Finding the strain along [0001] under uniaxial stress that gives AlCuO2 (P6_3/mmc) a chosen mean nearest-neighbour distance

This section asks what strain along [0001] under uniaxial stress brings the mean nearest-neighbour distance of AlCuO2 (P6_3/mmc) to 1.8438 Å. A tolerance of 0.0030 Å applies, and the calculations use PBEsol in GPAW 26.7.0. No settings other than -4.5, -3, -1.5 and 0 % can be run.

The first setting tried is 0 %. It gives 1.8779 Å. Because stretching a crystal usually moves its atoms apart, the search can respond to a value that is too high in a definite way. It continues with -3 %. That run gives 1.8425 Å. This meets the target of 1.8438 Å within the tolerance. Two runs were needed in total. The exact target of 1.8438 Å would correspond to about -2.89 %, by interpolation between the runs.